Selecting a crystal by minimum direct gap among crystals of space group Pmm2

PBEsol calculations in GPAW 26.7.0 are run one candidate at a time to find which of 11 crystals of space group Pmm2 has a minimum direct gap of 0.592 eV, within 0.100 eV. Values of the mean nearest-neighbour distance from earlier calculations are collected below for all candidates.

```json
[
  {"candidate": "ZrTiSnPbO6", "mean nearest-neighbour distance (Å)": 2.013},
  {"candidate": "Si3GeC4", "mean nearest-neighbour distance (Å)": 1.898},
  {"candidate": "BaCaTi2O6", "mean nearest-neighbour distance (Å)": 2.032},
  {"candidate": "Si3Ge4Sn", "mean nearest-neighbour distance (Å)": 2.430},
  {"candidate": "Mg2ZrGeO6", "mean nearest-neighbour distance (Å)": 1.902},
  {"candidate": "SrZrTiPbO6", "mean nearest-neighbour distance (Å)": 2.054},
  {"candidate": "Al4Sb3P", "mean nearest-neighbour distance (Å)": 2.524},
  {"candidate": "MgGeCS", "mean nearest-neighbour distance (Å)": 2.104},
  {"candidate": "HfTi2SiO8", "mean nearest-neighbour distance (Å)": 1.884},
  {"candidate": "Nb2AgBiO6", "mean nearest-neighbour distance (Å)": 2.038},
  {"candidate": "Zn8Te7Se", "mean nearest-neighbour distance (Å)": 2.577}
]
```

The choice is guided by earlier results for crystals of space group Pmm2: those with a larger mean nearest-neighbour distance mostly have a smaller minimum direct gap.

The search begins with HfTi2SiO8, which gives 2.029 eV. Too high. Next comes MgGeCS, whose mean nearest-neighbour distance is larger at 2.104 Å, and it gives 0.583 eV. That value lies within the tolerance, and the search among crystals ends here after two runs.